The task is to find which of 8 films with (10-10) faces that contain tellurium comes to a minimum direct gap of 0.93 eV, allowing 0.06 eV. The candidates are calculated with r2SCAN in VASP, one at a time. The following table shows the mean nearest-neighbour distance of the candidates, which is known from earlier calculations.

```
candidate           crystal structure    film  mean nearest-neighbour distance (Å)
Mg3Zn2CdTe6(10-10)               P31m  13.4 Å                               2.6794
NaLaTe2(10-10)                   R-3m   4.0 Å                               3.0218
CdTe(10-10)                  wurtzite  11.9 Å                               2.7906
MgTe(10-10)                 NiAs type  18.1 Å                               2.9358
HgTe(10-10)                  wurtzite   4.0 Å                               2.7752
Pb6Te5Se(10-10)                 P-3m1  11.7 Å                               3.0526
Cd3TeSe2(10-10)                P6_3mc  11.4 Å                               2.6545
ZnTe(10-10)                    P6_3mc   3.7 Å                               2.5690
```

Among films with (10-10) faces that contain tellurium, the minimum direct gap has mostly been found to decrease as the mean nearest-neighbour distance becomes larger in earlier results, so this helped decide which candidate to try next.

For the first candidate, Mg3Zn2CdTe6(10-10), the calculated minimum direct gap is 2.45 eV. The result lies above the target, so NaLaTe2(10-10) is tried next, as its mean nearest-neighbour distance is larger (3.0218 Å). It gives 0.95 eV. This result is close enough to the target of 0.93 eV, so the search ends with this crystal after two runs.